At which share of Sr replaced by Ca does the heat capacity at 300 K of Sr2BrN (R-3m) come to 23.88 J/(K·mol of atoms), within 0.05 J/(K·mol of atoms)? This is determined by calculations with PBEsol in VASP 6.6.1. The available settings are limited to 0, 25, 50, 75 and 100 %, and no runs are possible in between.

A first run at 25 % gives a value of 23.73 J/(K·mol of atoms).

Below target. A run at 0 % is added to determine the direction and returns 23.91 J/(K·mol of atoms).

This agrees with the target within tolerance, which ends the search.

Exactly 23.88 J/(K·mol of atoms) would correspond to about 4.2 %, by interpolation between runs.